Here 13 crystals with the zinc-blende structure are searched for a transverse speed of sound of 2.650 km/s, within 0.050 km/s, with one candidate at a time calculated by PBEsol in VASP.

The table below summarises the mean nearest-neighbour distance of the candidates, known from earlier calculations.

```
candidate  mean nearest-neighbour distance (Å)
LiBr                                      2.51
HgSe                                      2.66
TlAs                                      2.70
BaO                                       2.54
HgTe                                      2.82
BeS                                       2.10
MgTe                                      2.79
CuS                                       2.22
TaC                                       2.08
CdO                                       2.20
SrO                                       2.40
HgS                                       2.55
AgS                                       2.42
```

Since earlier results for crystals with the zinc-blende structure show a larger mean nearest-neighbour distance mostly going with a lower transverse speed of sound, the candidates are chosen accordingly.

First comes SrO, with a transverse speed of sound of 1.890 km/s. The value falls short, so the choice falls on a smaller mean nearest-neighbour distance: CuS (2.22 Å) yields 1.813 km/s. Here the rule of thumb fails: CuS moved the result away from the target, and the mean nearest-neighbour distance is clearly not all that counts. The search proceeds. With the result below the target, TaC is chosen for its smaller mean nearest-neighbour distance of 2.08 Å. It gives 2.634 km/s. The crystal thus meets the target within the tolerance, and the search ended.